**Tuning the volume per atom of SiC2N4 (Pn-3m) through the biaxial strain in the (001) plane**

The target for SiC2N4 (Pn-3m) is a volume per atom of 21.011 Å³, within 0.020 Å³. The setting to find is the biaxial strain in the (001) plane, and PBEsol+D3(BJ) calculations in Quantum ESPRESSO are used for it. The available settings are 0, +1, +2 and +3 %, and no others.

We start at 0 % and get 21.109 Å³.

We started at the end of the range, and the result came out too high. That leaves settings on one side only. Next is +1 %, which gives 21.070 Å³.

That step went the right way but not far enough, so the next run is further on, at +2 %. It gives 20.965 Å³.

No setting meets the target. +1 % and +2 % are neighbours, and 21.011 Å³ lies between their results, but neither is within the tolerance. The closest is +2 %, at 20.965 Å³. A straight line between the two reaches 21.011 Å³ at about +1.6 %.